Target ionisation energy among films with (11-20) faces

Goal: an ionisation energy of 5.636 eV, within 0.060 eV, among 11 films with (11-20) faces. One candidate per run, calculated with PBEsol in GPAW. The table lists the band gap for each candidate, taken from earlier calculations.

| candidate | crystal structure | film | band gap (eV) |
|---|---|---|---|
| Cd2SeS(11-20) | R3m | 8.4 Å | 1.502 |
| MgZn2CdS4(11-20) | P3m1 | 3.9 Å | 2.893 |
| K4TeSe(11-20) | R-3m | 8.3 Å | 1.732 |
| AlBSbAs(11-20) | R3m | 3.8 Å | 1.254 |
| Cd3TeSeS(11-20) | P3m1 | 8.7 Å | 1.378 |
| CdS(11-20) | – | 8 Å, S at the surface | 1.851 |
| AlInP2(11-20) | P3m1 | 6.0 Å | 1.098 |
| ZnCdTe2(11-20) | P3m1 | 8.8 Å | 1.839 |
| Cd2HgTeS2(11-20) | P3m1 | 6.4 Å | 1.369 |
| GeSn(11-20) | wurtzite | 8.6 Å, H-capped | 1.137 |
| MgZnTe2(11-20) | P3m1 | 4.4 Å | 2.829 |

In earlier results on films with (11-20) faces, band gaps and ionisation energies mostly rise together, a larger band gap going with a higher ionisation energy. The search relies on this. Starting with GeSn(11-20), the result is 4.676 eV. Too low. A candidate with a larger band gap is next, CdS(11-20) (1.851 eV), which gives 6.121 eV. The last two results give a linear estimate of about 1.611 eV for the band gap, so Cd2SeS(11-20), at 1.502 eV, is next. It gives 5.839 eV. The linear estimate from the last two results is a band gap of about 1.251 eV. The closest candidate left is AlBSbAs(11-20), at 1.254 eV, which gives 5.324 eV. From a straight line through the last two runs, the target lies near a band gap of 1.404 eV. Cd3TeSeS(11-20) (1.378 eV) is nearest among the rest and gives 5.576 eV. The search stops here, since this crystal matches 5.636 eV.